Here the candidates are 16 crystals that contain zirconium, and the target is a longitudinal speed of sound of 6.63 km/s within 0.10 km/s. We compute it with MACE-MPA-0+D3(BJ) in MACE 0.3.16 for one crystal at a time. The table below lists the mean nearest-neighbour distance for each candidate, taken from earlier calculations.

```
candidate             mean nearest-neighbour distance (Å)
ZrSiO4 (F-43m)                                       1.69
Zr4BiSb3O14 (R-3m)                                   2.16
ZrGe2SnO6 (R3m)                                      2.02
ZrHf5Si2O16 (I-4m2)                                  1.90
Mg2ZrHfTi2O10 (Cm)                                   1.96
Ba2Sr2Zr3HfO12 (P-1)                                 2.22
Ba2ZrPbO6 (P4/mmm)                                   2.29
Ba3Zr2TiO9 (P-3m1)                                   2.22
ZrHfSeO3 (Pmm2)                                      2.13
ZrTi5N4O6 (Cm)                                       1.96
ZrTiSi2N4O2 (P1)                                     1.72
Zr3Hf3Ge2O16 (C2)                                    1.95
ZrHfSn2S8 (C2/m)                                     2.56
ZrPbBi2O6 (R3)                                       2.21
BaSrZrTiO6 (I-4)                                     2.15
Sr2ZrSnO6 (Amm2)                                     2.20
```

What we know from crystals that contain zirconium is that a larger mean nearest-neighbour distance tends to come with a lower longitudinal speed of sound. The choice of candidates follows from this.

1. Starting with ZrGe2SnO6, we find a longitudinal speed of sound of 5.54 km/s.
2. The result is below target, so ZrHf5Si2O16, with a smaller mean nearest-neighbour distance of 1.90 Å, is next. It gives 6.56 km/s.

This is the crystal that meets the target of 6.63 km/s, so the search is complete.